### Tuning the mean nearest-neighbour distance of Ge2SnPb (Pmn2_1) through the biaxial strain in the (001) plane

To find the biaxial strain in the (001) plane at which Ge2SnPb (Pmn2_1) attains a mean nearest-neighbour distance of 2.715 Å, within 0.002 Å, we performed a series of PBE calculations with CP2K. Since runs are possible only at -3, -2, -1 and 0 %, the answer is restricted to these values.

An initial calculation at 0 % yields 2.727 Å. It is known that stretching a crystal usually moves its atoms apart. As the current result was too high, this pointed to -2 % as the next setting, and the run there gave 2.709 Å. A straight line through the last two results reaches the target at about -1.3 %. The nearest available setting is -1 %, which gives 2.718 Å. The search ended without a suitable setting. The results for the neighbouring settings -2 % and -1 % bracket the target of 2.715 Å, but neither lies within the tolerance. The closer of the two is -1 %, at 2.718 Å, and linear interpolation between them places the target at about -1.3 %.

For completeness, every run discussed in this section is collected in the following table, arranged in the order in which it was carried out.

```
strain (%)  mean nearest-neighbour distance (Å)
0                                         2.727
-2                                        2.709
-1                                        2.718
```